Target: a volume per atom of 13.062 Å³, within 0.900 Å³. Candidates: 12 crystals of three elements. I calculate them one by one with PET-MAD-S 1.6+D3(BJ), in UPET. I already have the mean atomic mass for each candidate. It is listed here:

```json
[
  {"candidate": "CaV2O6 (C2/m)", "mean atomic mass (u)": 26},
  {"candidate": "Ag5I4F (I4/mmm)", "mean atomic mass (u)": 107},
  {"candidate": "RbCaF3 (cubic perovskite)", "mean atomic mass (u)": 37},
  {"candidate": "ZrGeO4 (I4_1/a)", "mean atomic mass (u)": 38},
  {"candidate": "TiCdCl6 (C2)", "mean atomic mass (u)": 47},
  {"candidate": "La2Br5Cl (Pm)", "mean atomic mass (u)": 89},
  {"candidate": "Sc5AlN6 (C2/m)", "mean atomic mass (u)": 28},
  {"candidate": "Co2SiGe (P2_1)", "mean atomic mass (u)": 55},
  {"candidate": "Bi4Te5Se (R3m)", "mean atomic mass (u)": 155},
  {"candidate": "GaInTe2 (Pm)", "mean atomic mass (u)": 110},
  {"candidate": "SiPbC2 (R3m)", "mean atomic mass (u)": 65},
  {"candidate": "BiAsO4 (I4_1/a)", "mean atomic mass (u)": 58}
]
```

For crystals of three elements, I know from earlier results that the volume per atom is mostly larger when the mean atomic mass is higher. I pick candidates accordingly. Co2SiGe comes first. It gives 10.993 Å³. Too low a result was obtained, and the next candidate, SiPbC2, was picked for its higher mean atomic mass of 65 u. Its result is 14.025 Å³. The last two results, joined by a straight line, point to a mean atomic mass of about 62 u. I pick BiAsO4, at 58 u, and get 12.497 Å³. That matches 13.062 Å³, so the search ends here.